We look for the share of N replaced by C at which the gap between filled and empty levels of Si3Ge2SnN8 (Pm) reaches 1.567 eV within 0.300 eV, and answer this with PBEsol calculations in VASP 6.6.1. Calculations are possible at 0, 4.17, 6.25 and 12.5 % and at no intermediate or further settings.

At 4.17 %, the first run yields 0.819 eV. Since the result is too low and one run does not fix the direction, a second run follows at 6.25 %. It gives 0.510 eV. The result moves away from the target. A run on the other side, at 0 %, gives 2.412 eV. The search ends without a match. Between 0 % and 4.17 % the results pass 1.567 eV, but neither is close enough. The best of them is 4.17 %, which gives 0.819 eV. Interpolating linearly between the two results gives roughly 2.2 % for the target.